The task is to find the biaxial strain in the (001) plane at which ZrTiPb2O6 (P4mm) has a mean nearest-neighbour distance of 2.0629 Å, within 0.0009 Å. The runs use PET-OMAD-S in UPET 0.3.1. The calculations can be done at -0.5, 0, +0.5 and +1 % and at no other setting.

The first run is at 0 %. It gives 2.0655 Å.

Because stretching a crystal usually moves its atoms apart and the current value is too high, the next setting to try is -0.5 %. This yields 2.0612 Å.

No setting reaches 2.0629 Å within the tolerance. The two neighbouring settings -0.5 % and 0 % give results on either side of it. Of these, -0.5 % is closer, with 2.0612 Å. Drawing a straight line between the results gives roughly -0.30 %.